# Matching a wanted density within crystals of space group P-62m

Among 12 crystals of space group P-62m, we seek one whose density equals 13.2 g/cm³ within 0.4 g/cm³, evaluating the candidates one after another with PBE in the unnamed code.

The mean atomic mass is already known for every candidate and is listed in the table below.

```
candidate  mean atomic mass (u)
W3N2                        116
Si5Se                        37
CoW2                        142
MgTe5                       110
B2Te3                        81
Si2C                         23
Si5S                         29
Si5O                         26
Be3Se2O                      33
Co5Ru                        66
Si3C2                        22
Ta2SiO3                      73
```

Since earlier results for crystals of space group P-62m show a higher mean atomic mass mostly accompanying a higher density, the search among them relied on this tendency.

For the first candidate, Si5Se, the calculation gives 2.6 g/cm³.

With the result too low, the search moves to CoW2, whose mean atomic mass of 142 u is higher, and obtains 16.4 g/cm³.

The straight line through the last two points reaches the target at a mean atomic mass near 118 u, and W3N2, whose mean atomic mass of 116 u is closest among those left, yields 13.2 g/cm³.

The search thus ends with this crystal as the one that was sought.